Which biaxial strain in the (0001) plane brings the volume per atom of LiTaO3 (R3c) to 10.33 Å³, within 0.03 Å³? Calculations with PBEsol in Quantum ESPRESSO 7.5 can answer this. Please keep in mind that only -1.2, 0, +1.2 and +2.4 % can be computed. Intermediate settings are not accessible.

At 0 %, the calculation gives 10.50 Å³. Because stretching a crystal usually gives it more volume, and the current value is too high, the appropriate next step is -1.2 %. The run there gives 10.32 Å³. This lies within the tolerance, so the search ends here.